The strain along [100] under uniaxial stress at which the volume per atom of ZnCdW2O8 (P2) reaches 11.837 Å³, within 0.007 Å³, was sought by calculations at the PET-MAD-S 1.6 level with UPET. Calculations can be performed only at the following settings: -1.2, 0, +1.2 and +2.4 %.

A first calculation was made at 0 %, yielding 11.749 Å³. So far the result is too low. It is known that stretching a crystal usually gives it more volume. Accordingly, +2.4 % is chosen as the next setting, and 11.838 Å³ is obtained. This lies within the tolerance, and the search is ended.